## Setting the volume per atom of Ga3InAs4 (Cm) by way of the biaxial strain in the (100) plane

The question is at what biaxial strain in the (100) plane the volume per atom of Ga3InAs4 (Cm) equals 25.00 Å³, give or take 0.06 Å³. Each run is a PBE calculation in VASP 6.6.1. Keep in mind that runs are restricted to -0.8, 0, +0.8 and +1.6 %.

At 0 %, the result is 25.19 Å³. The value so far is too high. Since stretching a crystal usually gives it more volume, the next setting to try is -0.8 %. It gives 24.87 Å³. The search ends without a match. The target of 25.00 Å³ falls between the results for -0.8 % and 0 %, two neighbouring settings, and neither result is close enough. -0.8 % comes nearest with 24.87 Å³. Interpolating linearly puts the target at about -0.48 %.